Adjusting strain along [110] under uniaxial stress to reach a target mean nearest-neighbour distance in Ba2TiSnO6 (P4/mmm)

The aim is to find the strain along [110] under uniaxial stress at which the mean nearest-neighbour distance of Ba2TiSnO6 (P4/mmm) reaches 2.201 Å, within 0.001 Å, using LAK calculations in VASP 6.6.1. At present, the calculations can be carried out at 0, +1.5, +3 and +4.5 % only.

The first run, at 0 %, gives 2.191 Å.
So far the result is too low. It is known that stretching a crystal usually moves its atoms apart. Following this, the search moves to +1.5 % and obtains 2.195 Å.
The last change moved toward the target without reaching it, and +3 %, further on, gives 2.201 Å.
With this result inside the tolerance, no further runs are needed.